Search for a target minimum direct gap among sheets that contain tin

The aim is to identify, among 11 sheets that contain tin, a crystal whose minimum direct gap is 3.149 eV to within 0.090 eV. Candidates are calculated one after another with r2SCAN using VASP 6.6.1. Each candidate's mean nearest-neighbour distance has already been calculated. The values are given in the table below.

```
candidate   mean nearest-neighbour distance (Å)
CdSnTe2                                   2.832
InSnSbTe4                                 3.028
SnTe                                      2.907
PtSnTe4                                   2.745
ZrHfSn2Se8                                2.672
SnBiSbSe4                                 2.890
Sn3TeSe5                                  2.737
ScSnSbS4                                  2.683
NbSn2BiO6                                 2.068
TiSn2S6                                   2.493
ZnSn3O4                                   2.086
```

The choice of candidate is guided by earlier results for sheets that contain tin: where the mean nearest-neighbour distance is larger, the minimum direct gap is mostly smaller.

1. The first candidate is ZrHfSn2Se8, with a minimum direct gap of 1.348 eV.
2. Too low, so the search moves to a smaller mean nearest-neighbour distance. NbSn2BiO6, with 2.068 Å, gives 3.128 eV.

With this result the target of 3.149 eV is met within the tolerance, and this crystal is therefore the answer.